Screening crystals of space group P-6 for a wanted longitudinal speed of sound

Goal: among 15 crystals of space group P-6, find one whose longitudinal speed of sound is 7.58 km/s, allowing 0.10 km/s either way. We run PET-OMat-S in UPET for one candidate at a time.

Earlier calculations give the volume per atom for each candidate:

| candidate | volume per atom (Å³) |
|---|---|
| Ta2VN3 | 10.84 |
| TaNb2V3N6 | 10.66 |
| Ta3V2CrC6 | 10.89 |
| Ba3Sr3V2N6 | 22.98 |
| Ca3Ag3BiP2 | 22.51 |
| ZrMoN2 | 11.83 |
| HfVN2 | 11.00 |
| Ta2NbC3 | 12.32 |
| Hf3Co3Si2Ge | 14.71 |
| ZrWN2 | 11.89 |
| HfNbN2 | 12.21 |
| ZrCrN2 | 10.94 |
| NbVC2 | 11.12 |
| TaNbN2 | 11.69 |
| Ti2Co2SiGe | 13.37 |

The choice is guided by a trend seen in earlier results for crystals of space group P-6: the ones with a larger volume per atom mostly have a lower longitudinal speed of sound.

1. The first candidate, Ba3Sr3V2N6, gives 3.43 km/s.
2. The result is below the target, so we move to a smaller volume per atom and try TaNb2V3N6, at 10.66 Å³. It gives 7.98 km/s.
3. A straight line through the last two results puts the target at a volume per atom of about 11.74 Å³. Of the candidates left, TaNbN2 comes nearest (11.69 Å³), and it gives 6.96 km/s.
4. A linear estimate from the last two results points to a volume per atom of roughly 11.06 Å³. The closest remaining candidate is NbVC2, at 11.12 Å³, which gives 7.58 km/s.

This crystal meets the target of 7.58 km/s within the tolerance, and the search ends.